We calculate the band gap of 8 crystals that contain antimony one by one with PBE+U in SIESTA 5.4.2 until one reaches 2.7 eV within 0.1 eV. All structures have already been relaxed with PBEsol, and we use them as they are. Below, we list the mean atomic mass of each candidate, available before the search.

```
candidate,structure,mean atomic mass (u)
Li2NbSbO6,R3,32
Ta3SbO10,Pmm2,59
InNi2SbO6,R3,45
GaFeSb2O6,R3,47
Mn2BiSbO6,R3,54
Ta3SbO10,P4mm,59
Li2TaSbO6,R-3,41
TaSbO5,P2/m,55
```

Among crystals that contain antimony, a higher mean atomic mass mostly goes with a smaller band gap, according to earlier results. The search uses this to pick candidates.

First we calculate TaSbO5 and obtain 0.6 eV.

The result is too low, so we move to a crystal with a lower mean atomic mass: Li2NbSbO6, with 32 u. It gives 2.7 eV.

With this result the crystal matches 2.7 eV, and the search stops after two runs.